## The lattice parameter b of AlB7N8 (Fmm2) as a function of pressure

The goal is a lattice parameter b of 12.3555 Å for AlB7N8 (Fmm2), within 0.0300 Å. We vary the pressure and calculate with r2SCAN+D3(BJ) in VASP. Calculations are available only at 0, 0.5, 1 and 2 GPa.

At 0 GPa, the result is 12.9137 Å. The value so far is too high. Since pressure usually shortens the lattice parameters, the next run uses 0.5 GPa. It gives 12.7528 Å. Drawing a straight line through the last two results points to about 1.73 GPa. At the nearest setting, 2 GPa, the result is 12.3696 Å. It matches the target of 12.3555 Å within the tolerance. No further runs are needed.